My aim in this section is to find the share of Se replaced by Te at which AlCuSeS (P-4) attains a Debye temperature of 304.28 K, to within 2.00 K. The calculations were done with PET-MAD-S 1.6+D3(BJ), using UPET. Calculations are available only at the following settings: 25, 50, 75 and 100 %.

I started the search at 50 %, where the value comes out as 313.47 K.

Being above the target, this result calls for a second run to establish the direction. At 25 % I obtain 323.24 K.

A linear estimate from the last two results places the target near 74 %. I therefore ran at 75 %, the closest setting available, which gives 304.83 K.

With this result inside the tolerance, no further runs are needed. The search took three runs.